The aim is to find the biaxial strain in its plane at which the film height of WSe2 (single layer) reaches 3.257 Å, within 0.005 Å. This is determined by calculations with PBEsol in ABINIT 10.8.3. Runs can be performed at 0, +1, +2 and +4 %, and at no other setting.

A first calculation at 0 % gives 3.349 Å. The first run used the extreme setting at one end of the available range, and its value was already too high. Only settings on one side of it could therefore bring the value down, and the next run used +2 %, which gave 3.301 Å. A straight line through the last two runs reaches the target at about +3.8 %. The nearest available setting is +4 %, which gives 3.254 Å. The deviation from the target is within the tolerance. The search therefore ends.